Search over 11 crystals of space group R32 for a band gap of 3.58 eV, to within 0.20 eV. Calculations: revTPSS in VASP 6.6.1, one crystal at a time. Before these runs the structures were relaxed with a different method, PBEsol.

Each candidate's mean atomic mass, known beforehand, is listed below.

```
candidate   mean atomic mass (u)
SrTi2B2O7                   26.4
LaFe3B4O12                  27.1
HfFe2PbO6                   59.3
KBe2BO3F2                   17.1
KLiBi2O6                    56.0
SrY2B2O7                    33.3
LaCo3B4O12                  27.5
ScAlO3                      24.0
Al3GaO6                     24.7
CsLiBi2O6                   65.4
Ni3S2                       48.0
```

In earlier results for crystals of space group R32, a smaller band gap was mostly found together with a higher mean atomic mass. This steers the choice.

Run 1: HfFe2PbO6, with a band gap of 0.00 eV. That is below the target. Moved to a lower mean atomic mass with SrY2B2O7, at 33.3 u. Result: 4.21 eV. Since the last result is too high, tried Ni3S2 (a higher mean atomic mass, 48.0 u) and got 0.00 eV. Stopping the search here. Judging by the results and the rule behind the search, the wanted mean atomic mass should lie between 33.3 u and 48.0 u, and there is no untried candidate in that range. Closest so far is SrY2B2O7 at 4.21 eV, against a target of 3.58 eV.